Finding a crystal with a target elastic constant C12 among crystals of four elements

The aim is to find, among 13 crystals of four elements, one with an elastic constant C12 of 25 GPa to within 5 GPa. Each candidate is calculated in turn with MACE-MPA-0+D3(BJ) in MACE.

Earlier calculations give the mean nearest-neighbour distance of each candidate:

| candidate | mean nearest-neighbour distance (Å) |
|---|---|
| Al3In2As3P2 (R3m) | 2.4549 |
| ZnBe3Se3S (R3m) | 2.1988 |
| Ca2TiSnO6 (P4/mmm) | 2.1155 |
| CsSnBr2Cl (P4/mmm) | 3.0684 |
| YSc2In2N5 (R-3m) | 2.3084 |
| CsBaBr2Cl (P4/mmm) | 3.3120 |
| Al8Te3Se3S2 (P3m1) | 2.4874 |
| CuSbPCl (P3m1) | 2.5090 |
| Al3BP2N2 (P-4m2) | 1.9455 |
| CaHfAl2O6 (P4/mmm) | 1.9681 |
| MgZnCdSe3 (P3m1) | 2.5284 |
| WMoTe2S2 (P-6m2) | 2.5690 |
| Ba2SrTi3O9 (P3m1) | 2.0629 |

Among crystals of four elements, a larger mean nearest-neighbour distance has mostly gone with a lower elastic constant C12 in earlier results, and the search uses this as a guide.

The first result, for YSc2In2N5, is 118 GPa. This is too high, so the next candidate has a larger mean nearest-neighbour distance: CsBaBr2Cl, with 3.3120 Å. It gives 2 GPa. From the last two results, a linear estimate points to a mean nearest-neighbour distance of roughly 3.1130 Å. Among those left, CsSnBr2Cl is closest with 3.0684 Å. It returns 6 GPa. To raise the value, the next candidate has a smaller mean nearest-neighbour distance. This is WMoTe2S2 at 2.5690 Å, giving 27 GPa. With this, the crystal that was looked for is found.